# Si3GeO8 (Fmm2): the pressure that gives a chosen density

Calculations with rigid-ion Morse in LAMMPS are used to find the pressure that brings the density of Si3GeO8 (Fmm2) to 2.330 g/cm³, within 0.010 g/cm³. Calculations can be done at 0, 3, 6 and 12 GPa and at no other setting.

Starting at 0 GPa, the result is 2.119 g/cm³.

It is known that pressure raises the density. With the current value too low, the search continues at 6 GPa, which yields 2.226 g/cm³.

The last two runs, joined by a straight line, point to about 11.8 GPa. At 12 GPa, the nearest setting available, the result is 2.325 g/cm³.

This agrees with 2.330 g/cm³ to within the tolerance, and the search is complete.